Which biaxial strain in the (001) plane brings SiGeO4 (I4_1md) to the set in-plane stress

This search looks for the biaxial strain in the (001) plane that brings the in-plane stress of SiGeO4 (I4_1md) to 11.169 GPa, within 1.000 GPa, using PBEsol in GPAW 26.7.0. We can run at -3, -1.5, +1.5 and +3 %, nothing in between.

First run at +1.5 % gives 5.966 GPa. Next run: +3 %, chosen because the value is too low and more stretching needs more tensile stress. It gives 10.679 GPa. The search ends with this run, as the result lies within the tolerance.